Finding the biaxial strain in the (110) plane that gives Tl2Te5 (I4/m) a chosen in-plane stress

The in-plane stress of Tl2Te5 (I4/m) is to be brought to 0.695 GPa, within 0.080 GPa, by varying the biaxial strain in the (110) plane. Each run is a PBEsol calculation in VASP 6.6.1. The accessible settings are limited to -1.6, -0.8, +0.8 and +1.6 %.

First run: +0.8 %, giving 0.356 GPa. So far the value is too low, and more stretching needs more tensile stress. Hence the next run uses +1.6 %. Result: 0.676 GPa. The target 0.695 GPa is met within the tolerance, and the search ends.